**Screening of crystals that contain germanium for a set band gap**

Which of 12 crystals that contain germanium has a band gap of 3.63 eV, within 0.10 eV? The band gap is calculated with HSE06@PBE in GPAW, one candidate at a time. The crystal structures had been relaxed with PBE before these calculations.

The table lists the mean atomic mass of each candidate, which is already known.

```
candidate	mean atomic mass (u)
Si2GeN4 (Imma)	26
Si5GeN8 (R-3m)	23
GeC2O6 (C222)	21
SiGeC4N8 (P-43m)	19
YInSiGeO7 (P1)	38
Mg3ZnGe2Sn2N8 (P1)	40
Mg2GeO4 (P-3m1)	26
Ag2GePbSe4 (I-4)	101
Hf4SiGeSn2O16 (P-4m2)	55
GeSnO4 (P2_1)	43
Hf3Ge3N8 (Imm2)	62
SiGeSn2O8 (Pm)	39
```

In earlier results for crystals that contain germanium, crystals with a higher mean atomic mass mostly show a smaller band gap, and the candidates are chosen accordingly.

For the first candidate, Si2GeN4, the result is 3.04 eV. SiGeC4N8 follows, as its mean atomic mass of 19 u is lower and the last result was too low. The result is 5.54 eV. From a linear estimate through the last two results, the target lies near a mean atomic mass of 24 u. The closest remaining candidate is Si5GeN8, at 23 u, giving 3.63 eV. This is within the tolerance of the target, so this crystal is the one sought.